In this example we search 8 crystals that contain oxygen for one with an electronic permittivity of 3.28, within 0.10. Each candidate's electronic permittivity is calculated in turn with PBEsol in VASP 6.6.1. The table below lists the minimum direct gap of each candidate, taken from earlier calculations.

```
candidate  structure  minimum direct gap (eV)
BaSrTi2O6        R3m                     2.07
ZrTiO4        Pmc2_1                     3.09
Cs2TaNbO6     P4/mmm                     1.34
Sc2CuAgO4      P-6m2                     2.31
AlBO3           R-3c                     5.88
ScTaSi2O8      I-4m2                     3.94
LiSbO3           R-3                     3.15
Pb2SeSO6          Pm                     2.92
```

Earlier results for crystals that contain oxygen show that those with a larger minimum direct gap mostly have a lower electronic permittivity. We use this to guide our choice. We start with Pb2SeSO6, whose electronic permittivity comes out as 4.75. We are above the target, so we go to ScTaSi2O8, whose minimum direct gap is larger at 3.94 eV. This gives 4.39. Since the value is too high, we look for a larger minimum direct gap. AlBO3 has 5.88 eV, and its result is 3.25. This is close enough, so this crystal is our answer after three runs.